Which of these 8 single layers that contain nitrogen comes to an electron affinity of 2.7 eV, within 0.1 eV? Each is calculated in turn with PBEsol using Quantum ESPRESSO.

Previous calculations supply the following values of mean nearest-neighbour distance:

\begin{tabular}{lr}
\hline
candidate & mean nearest-neighbour distance (Å) \\
\hline
AlB3N4 & 1.50 \\
B3P2N & 1.59 \\
AlN & 1.80 \\
Al3BN4 & 1.62 \\
Al2BN3 & 1.58 \\
GaN & 1.84 \\
B3PN2 & 1.54 \\
AlB2N3 & 1.52 \\
\hline
\end{tabular}

The choice of candidate follows a pattern seen earlier for single layers that contain nitrogen. Where the mean nearest-neighbour distance is larger, the electron affinity is mostly larger as well.

First comes B3P2N, whose electron affinity is 3.6 eV.

The last value is too high. A smaller mean nearest-neighbour distance points to AlB3N4, at 1.50 Å, which gives 1.5 eV.

Based on a straight line through the last two values, the target lies at a mean nearest-neighbour distance of approximately 1.55 Å. The closest candidate not yet calculated is B3PN2, at 1.54 Å, and its result is 2.7 eV.

This crystal is therefore the one sought, and the search ends after three runs.